## A target shear modulus among crystals that contain thallium

We want a crystal among 11 crystals that contain thallium whose shear modulus is 27 GPa to within 1 GPa. Each candidate is calculated separately with PET-OMAD-S in UPET. Each candidate's volume per atom is already available from earlier calculations, as shown here.

| candidate | volume per atom (Å³) |
|---|---|
| TlCuSe2 (I-42d) | 25.087 |
| Tl2SnPbTe4 (C2/m) | 31.933 |
| Sc3TlC (Pm-3m) | 18.207 |
| Ca3Tl2Cd (P-3m1) | 27.441 |
| TlBiTe2 (R-3m) | 33.572 |
| TlBiSe2 (R-3m) | 28.617 |
| AlTlHgTe4 (I-4) | 33.015 |
| Tl2CdSnSb4 (Cm) | 35.352 |
| YTlS2 (R-3m) | 25.035 |
| TlBiS2 (R-3m) | 26.052 |
| Cs2InTlCl6 (P4/mmm) | 32.044 |

In earlier results on crystals that contain thallium, the shear modulus was mostly lower for those with a larger volume per atom. This trend guides the choice.

The first candidate is Cs2InTlCl6, with a shear modulus of 9 GPa. This is too low, so the next candidate has a smaller volume per atom: Ca3Tl2Cd, at 27.441 Å³. It gives 21 GPa. A straight line through the two latest results reaches the target at a volume per atom near 25.139 Å³. TlCuSe2 has the closest volume per atom of the remaining crystals, 25.087 Å³, and yields 18 GPa. The rule of thumb fails for TlCuSe2, whose result is further from the target. Since the volume per atom does not tell the whole story, the search continues. Since the value falls short of the target, we pick YTlS2, with a smaller volume per atom of 25.035 Å³. Its result is 28 GPa. This crystal is the one that was looked for, so the search ends after four runs.